## Which pressure gives the target density of states near the Fermi level in TaCrAlC (P-3m1)

Aim: find the pressure at which TaCrAlC (P-3m1) has a density of states near the Fermi level of 0.389 states/eV per atom, within 0.005 states/eV per atom. Method: PBEsol, run in GPAW 26.7.0. The available settings are 0, 5, 10, 15 and 20 GPa, and no others.

The first run, at 0 GPa, gives 0.479 states/eV per atom. 5 GPa comes next and gives 0.440 states/eV per atom. The opening run, made at the end of the range, came out too high, which left only one direction to search.

A straight line through the last two runs reaches the target at about 11.5 GPa. The nearest available setting, 10 GPa, gives 0.412 states/eV per atom. The last two runs, joined by a straight line, point to about 14.1 GPa. The run is made at 15 GPa, the nearest setting, and gives 0.391 states/eV per atom. This is close enough: 0.391 states/eV per atom at 15 GPa. Four runs were needed.

Table of runs, in order of calculation.

| pressure (GPa) | DOS within 0.2 eV of the Fermi level (states/eV per atom) |
|---|---|
| 0 | 0.479 |
| 5 | 0.440 |
| 10 | 0.412 |
| 15 | 0.391 |